Among 11 crystals that contain manganese, one with a maximum atomic spin moment of 1.72 μB (tolerance 0.10 μB) is sought. Candidates are calculated one by one using PBE in GPAW with local orbitals. The candidates and their densities of states near the Fermi level, as obtained in earlier calculations, are listed here.

```
candidate  structure  DOS within 0.2 eV of the Fermi level (states/eV per atom)
Mn4AlGaC4       C2/m                                                      0.666
Mn4AlGaB4       C2/m                                                      0.555
MnCu2SnS4      I-42m                                                      0.126
Mn2BeSeS2       P3m1                                                      0.286
Mn3Zn2Tl      P4/mmm                                                      0.688
Mn3Sn       P6_3/mmc                                                      0.878
MnCu5           P2/m                                                      0.450
MnMoP2         P-3m1                                                      0.538
Mn4AlGaP4       C2/m                                                      0.850
MnFe6Co       P4/mmm                                                      0.874
MnGaCo2      Heusler                                                      0.580
```

Guiding rule, from earlier results for crystals that contain manganese: the density of states near the Fermi level and the maximum atomic spin moment mostly move in opposite directions, so a higher density of states near the Fermi level points to a smaller maximum atomic spin moment.

Mn4AlGaB4 is calculated first and gives 0.44 μB.

The result is too low. MnCu5, with a lower density of states near the Fermi level (0.450 states/eV per atom), follows and gives 3.32 μB.

A straight line through the two latest points meets the target near a density of states near the Fermi level of 0.508 states/eV per atom, so MnMoP2 (0.538 states/eV per atom) is chosen. Result: 1.76 μB.

The search ends here with this crystal. Total: three runs.